Among crystals that contain boron, one crystal with the wanted minimum direct gap

The task is to find, among 14 crystals that contain boron, one whose minimum direct gap equals 4.050 eV to within 0.200 eV. Candidates are calculated one after another with GLLB-SC, using GPAW. All structures entered the calculations already relaxed, the relaxation having been done with PBEsol. The table below gives the known mean atomic mass of every candidate.

```
candidate,structure,mean atomic mass (u)
AlBAs2,P-4m2,46.9
GaBAs2,P-4m2,57.6
AlBN2,P-4m2,16.5
Al2BAs3,Imm2,48.3
Al2BN3,P-3m1,17.8
Al2InBN4,P-42m,29.5
AlB2Sb3,I-4m2,69.0
BP,zinc blende,20.9
GaBSbP,P3m1,58.3
B4SbAs3,Cm,48.7
InBO3,R-3c,34.7
B2PN,I-42d,16.7
Al7BN8,Pm,19.5
CuBS2,I-42d,34.6
```

For crystals that contain boron, earlier work suggests a general tendency: where the mean atomic mass is higher, the minimum direct gap is mostly smaller. The search makes use of this.

The search starts with Al2InBN4, which gives 3.402 eV. Since the value is too low, the next candidate should have a lower mean atomic mass. BP, with 20.9 u, gives 4.106 eV. This crystal is therefore the one sought, and the search ends here.